## Searching crystals of four elements for a target mean nearest-neighbour distance

Among 16 crystals of four elements, one with a mean nearest-neighbour distance of 2.56 Å (tolerance 0.03 Å) is sought. Each candidate is calculated separately, LDA in Quantum ESPRESSO 7.5.

Already available for all candidates is the mean atomic mass:

| candidate | mean atomic mass (u) |
|---|---|
| AlGa2Cu3O6 (C2/m) | 37.76 |
| Al6SbAs3N2 (P3m1) | 44.70 |
| Al2B3P3N2 (Cm) | 20.73 |
| BaSrMo2O8 (I-4) | 45.40 |
| LaYRu4Si4 (Cmmm) | 74.44 |
| GaInCdTe4 (I-4) | 115.34 |
| Hf3TiSi2C6 (P31m) | 59.30 |
| Ta2MoCN2 (Amm2) | 82.98 |
| CdNi4HgO8 (F-43m) | 48.27 |
| Sr2RuPbO6 (I4/m) | 57.95 |
| WMoTe2S2 (P-6m2) | 99.85 |
| Al2GaSbAs2 (P3m1) | 65.88 |
| La2GaBO6 (Fm-3m) | 45.43 |
| Cs2In2Br3F3 (R3m) | 79.22 |
| Sc2AlInN4 (Pmm2) | 35.97 |
| AlGa2InO6 (R3) | 37.72 |

Earlier results for crystals of four elements show that those with a higher mean atomic mass mostly have a larger mean nearest-neighbour distance. This guides the choice of the next candidate.

1. AlGa2Cu3O6 is calculated first and gives 1.86 Å.
2. The result is too low. Moving to a higher mean atomic mass, WMoTe2S2 at 99.85 u gives 2.56 Å.

This crystal is the one that was looked for, and the search ends.